Which of 15 crystals of four elements has a formation energy of -2.71 eV/atom, within 0.10 eV/atom? We calculate the formation energy with r2SCAN in VASP, one candidate after another. For each candidate, the mean nearest-neighbour distance is already known from earlier calculations:

```
candidate             mean nearest-neighbour distance (Å)
BaSrTi2O6 (P4mm)                                   2.0905
LaScNb2O8 (I-4)                                    1.9541
FeNi2Ir3Si3 (P3m1)                                 2.3305
BaZrAl2O6 (I-42m)                                  2.0173
NaSrInHg (P4/nmm)                                  3.3412
AlGa5As2P4 (Cm)                                    2.3755
Ti2SnPbO6 (I4mm)                                   1.9700
Al3Ga2In2As7 (I-4m2)                               2.4874
CsSnBr2Cl (P4/mmm)                                 3.0845
ZnCdHgSe3 (Imm2)                                   2.5670
Co2Ni2IrSi10 (R3m)                                 2.3026
Sc3Al3Ga2As8 (Cmm2)                                2.5006
LiTa2AgS6 (Cmmm)                                   2.4858
AlGaTeS2 (Pmm2)                                    2.3436
CaMg5W2O12 (P-1)                                   1.9533
```

Earlier results establish a rule that holds for crystals of four elements: the mean nearest-neighbour distance and the formation energy mostly rise together. This rule steers the search. Our first calculation, for Co2Ni2IrSi10, gives a formation energy of -0.43 eV/atom. The value exceeds the target, so we move to CaMg5W2O12, whose mean nearest-neighbour distance of 1.9533 Å is smaller. It gives -2.77 eV/atom. The result matches the target within the tolerance, which identifies this crystal as the one sought.